**Finding the biaxial strain in the (0001) plane that gives CsRbMg2Cl6 (P-6m2) the wanted minimum direct gap**

We want to find the biaxial strain in the (0001) plane at which CsRbMg2Cl6 (P-6m2) has a minimum direct gap of 5.047 eV, give or take 0.007 eV. To find it, we run PBE in FLEUR. We can only run the calculation at a fixed set of settings, namely -3, -2, -1 and 0 %.

At −3 %, the first calculation comes out at 5.140 eV. So the opening run was at the edge of the range, and it gave too high a value. There is no room to go further out, which means every remaining candidate is on one side. We take −2 % next and get 5.094 eV. If we draw a straight line through the last two runs, it reaches the target at about −1.0 %. The nearest setting we can use is −1 %, and that gives 5.046 eV. This is close enough to the target of 5.047 eV, and we can stop.